Finding the pressure at which ScAl2BiO6 (I-42m) reaches a wanted minimum direct gap

I search for the pressure at which the minimum direct gap of ScAl2BiO6 (I-42m) comes to 2.50 eV, accepting a deviation of 0.01 eV. Each run is an LDA calculation in CP2K 2026.2. I took the crystal structures from earlier relaxations with PBEsol. Only the following settings can be computed: 0, 4, 8 and 16 GPa.

My first calculation is at 0 GPa, and the result is 2.34 eV. Starting from the extreme setting gave a value that is too low, so I move inward to 8 GPa. The result is 2.43 eV. I draw a straight line through the last two results. It meets the target near 14.2 GPa, so I run at 16 GPa, the closest setting, and get 2.49 eV. This is within the tolerance, so the search ends here after three runs.